### How the shear modulus of AlN (zinc blende) depends on share of Al replaced by Sc

I ran LDA in CP2K to find the share of Al replaced by Sc at which AlN (zinc blende) reaches a shear modulus of 127.30 GPa. The tolerance was 4.00 GPa. I can only run it at 0, 25, 50, 75 and 100 %.

I started at 50 %. That gives 60.55 GPa. The result falls short of the target. One run can't tell me which way to move, so I tried 75 % as well. It came out at 51.01 GPa. The result moved away from the target. The next run, at 25 % on the other side, gives 83.63 GPa. Still short of the target, though in the right direction. At 0 % the result is 128.13 GPa. This is close enough to 127.30 GPa. The search ends after four runs. An interpolation between the runs places exactly 127.30 GPa near 0.5 %.